We want the maximum zone-centre phonon frequency without LO shift of NaCuSe (P4/nmm) to be 177.0 cm⁻¹, give or take 0.7 cm⁻¹. The setting we change is the biaxial strain in the (110) plane. Each run is a PBE calculation in GPAW. Pick from 0, +0.8, +1.6 and +2.4 %. Those are the only settings we can run.

The first run, at 0 %, gives 172.6 cm⁻¹. Since the first setting was at the end of the list and gave a value that is too low, the remaining settings all lie on one side. We take +0.8 %. The result is 177.5 cm⁻¹. That is within the tolerance, so the search stops here. For exactly 177.0 cm⁻¹, we would need about +0.718 %, by interpolation between the runs.